We search 12 crystals of four elements for one with an effective electron mass of 0.45 mₑ within 0.03 mₑ, calculating the effective electron mass with PBEsol in GPAW 26.7.0 for one candidate at a time.

We collect the minimum direct gap of the candidates, taken from earlier calculations, in the following table.

| candidate | structure | minimum direct gap (eV) |
|---|---|---|
| Zn3Cd3Se2S4 | P3m1 | 1.1 |
| Zn6TeSe3S2 | P3m1 | 0.3 |
| ZnAlSbTe | R3m | 1.1 |
| Na2PNO6 | Pm | 3.1 |
| ScGaCu2O4 | P-3m1 | 1.5 |
| Sr2MgB2S6 | C2/m | 1.6 |
| BaTi2SnO6 | Fm-3m | 1.6 |
| K2Hg3Si2S8 | C2 | 2.1 |
| Ca2HfSnO6 | Fm-3m | 3.7 |
| Y2Al3GaN6 | Cm | 2.5 |
| Mg2AlTlCl8 | Cmmm | 3.7 |
| Ca6Bi3Br2Cl | P31m | 1.1 |

The choice follows a trend from earlier results for crystals of four elements: those with a larger minimum direct gap mostly show a larger effective electron mass. The search begins with ZnAlSbTe, which yields 0.11 mₑ. The value falls short of the target, and we choose K2Hg3Si2S8, whose minimum direct gap is larger at 2.1 eV. It gives 0.43 mₑ. The result identifies this crystal as the one sought.